We search among 16 crystals of space group I-4m2 for one whose minimum direct gap equals 3.16 eV to within 0.10 eV. Each candidate is calculated in turn, using r2SCAN in VASP. The structures used here were not relaxed with the same method but had been relaxed beforehand with PBEsol.

The following table gives the known mean atomic mass of each candidate.

```
candidate    mean atomic mass (u)
Ga4InSb3As2                    91
Al2Ga5InN8                     39
Ga3SbAs2                       80
Ga3As2P                        65
LaV2BiO8                       48
Ga2InAs2P                      73
AlGa4P5                        46
AlGa2P3                        43
AlSnBrN2                       51
Al2GaSb3                       81
ZrTiSi2O8                      27
AlIn2As3                       80
Hf2TiSiO8                      47
Al2InB5N8                      21
LiCr4SbO8                      33
Cd5TeS4                        82
```

The choice of candidates is guided by what earlier results show for crystals of space group I-4m2, namely that those with a higher mean atomic mass mostly have a smaller minimum direct gap. The first candidate is Al2GaSb3, and its minimum direct gap comes out as 1.06 eV. Being below the target, the result points toward a lower mean atomic mass, so we calculate AlGa2P3 (43 u) and find 2.08 eV. That result is too low, so a crystal with a lower mean atomic mass comes next: Al2InB5N8, whose mean atomic mass is 21 u. It gives 3.59 eV. Drawing a straight line through the two latest results, we expect the target near a mean atomic mass of 27 u. The closest remaining candidate is ZrTiSi2O8 (27 u), which yields 3.11 eV. This crystal is therefore the one the search was looking for.